To settle which strain along [1-100] under uniaxial stress yields a density of 7.29 g/cm³ for MoN2 (P6_3/mmc), within 0.01 g/cm³, a series of PBEsol calculations was run in Quantum ESPRESSO. Runs are available at 0, +0.8, +1.6 and +2.4 % and at no other settings.

The search begins at +0.8 %, where the result is 7.36 g/cm³. It is known that stretching a crystal usually lowers its density. Since the value found so far is too high, the search shifts accordingly to +1.6 %, where the result is 7.33 g/cm³.

Fitting a straight line to the last two points puts the target near +2.67 %. At +2.4 %, the nearest setting available, the result is 7.29 g/cm³. With that, the target of 7.29 g/cm³ is met within the tolerance, and three runs turned out to be enough.